# Matching a desired density within crystals of space group P4/mmm

This study searches 11 crystals of space group P4/mmm for a density of 6.107 g/cm³ within 0.400 g/cm³. Each candidate is evaluated in turn with PW91 as implemented in VASP 6.6.1. Known values of the mean atomic mass for all candidates are summarised as follows.

| candidate | mean atomic mass (u) |
|---|---|
| Ba2ScNbO6 | 51 |
| ZnPt | 130 |
| GaInAs2 | 84 |
| Sr2ScNbO6 | 41 |
| Ca2ScNbO6 | 31 |
| ScAlN2 | 25 |
| CuW | 124 |
| Mg2ScNbO6 | 28 |
| Ba2HfTiO6 | 60 |
| Mg2AsH | 31 |
| LaLu2YO6 | 67 |

Previous results for crystals of space group P4/mmm reveal a positive correlation: those with a higher mean atomic mass mostly exhibit a higher density. This informs the order of evaluation. The initial calculation, for ZnPt, returns a density of 14.710 g/cm³. As this exceeds the target, a crystal with a lower mean atomic mass is chosen next: Ba2ScNbO6, with 51 u, which gives 5.815 g/cm³. The result agrees with 6.107 g/cm³ within the tolerance, so this crystal is the one sought.